The question considered here is at which biaxial strain in the (001) plane the volume per atom of Si2GeN4 (P2_1/m) reaches 10.720 Å³, to within 0.020 Å³. It is answered by calculations with LDA in Quantum ESPRESSO. It should be understood that results can be obtained solely at -1, 0, +1 and +2 %.

A first calculation at 0 % yields 10.862 Å³.

The value obtained so far is too high. Since stretching a crystal usually gives it more volume, the next run is made at -1 %, which gives 10.729 Å³.

The deviation from the target is within the tolerance, and the search ends here.